For Li2O (antifluorite), the question is what pressure gives a minimum direct gap of 6.52 eV, within 0.03 eV. Runs at different settings were calculated in VASP with r2SCAN. No settings other than 0, 1.5, 3, 4.5 and 6 GPa can be used in the calculations.

Starting at 6 GPa, the calculated value is 6.86 eV.

Since the first result was too high and it came from the setting at the very end of the range, the search had to move in the only direction left. This led to 3 GPa, which gave 6.63 eV.

The last two results suggest, using a straight line, that the target lies at about 1.6 GPa. The run at 1.5 GPa, the nearest available setting, gives 6.50 eV.

With this value inside the tolerance, the search is finished.